Search of crystals of space group P6_3/mmc for a wanted mean nearest-neighbour distance

For 11 crystals of space group P6_3/mmc, the aim was to find one with a mean nearest-neighbour distance of 2.43 Å, within 0.03 Å. The mean nearest-neighbour distance was obtained one candidate at a time, with AM05 in SIESTA.

Known values of the mean atomic mass for all candidates are listed below.

```
candidate  mean atomic mass (u)
ScRu2                        82
GaCuO2                       41
AlMoN2                       38
TiMoN2                       43
ScAgO2                       46
InCu2                        81
Rh                          103
Sc2In                        68
ScSb                         83
PbSbS2                       98
NbP                          62
```

Among crystals of space group P6_3/mmc, earlier results indicate that the mean nearest-neighbour distance is mostly larger where the mean atomic mass is higher. This served as a guide in the search. A value of 2.08 Å was obtained for ScAgO2, the first candidate. Too low a result was obtained, and the next candidate, Sc2In, was picked for its higher mean atomic mass of 68 u. Its result is 2.97 Å. The last two results, joined by a straight line, reach the target at a mean atomic mass of about 55 u. The candidate nearest to this, NbP (62 u), gave 2.43 Å. The target of 2.43 Å is met within the tolerance, so this crystal is the one that was sought.